Volume per atom of WS2 (R3m) as a function of biaxial strain in the (0001) plane

Which biaxial strain in the (0001) plane brings the volume per atom of WS2 (R3m) to 15.342 Å³? We accept results within 0.060 Å³. Each run is done with UPET at the PET-OMAD-S+D3(BJ) level. Runs can be done at -4.5, -3, -1.5 and 0 % and nowhere else. Any answer has to come from one of these settings.

Starting point: 0 %. This gives 16.455 Å³.

The search stands at a value that is too high. It is known that stretching a crystal usually gives it more volume. Following that, the next setting is -1.5 %. It gives 16.072 Å³.

A linear estimate from the last two points puts the target near -4.4 %. We run -4.5 %, the closest setting. It gives 15.303 Å³.

The result falls within the tolerance. The search is done, with three runs in total.

Here is the full list of runs. The order is the order in which they were made.

```
strain (%)	volume per atom (Å³)
0	16.455
-1.5	16.072
-4.5	15.303
```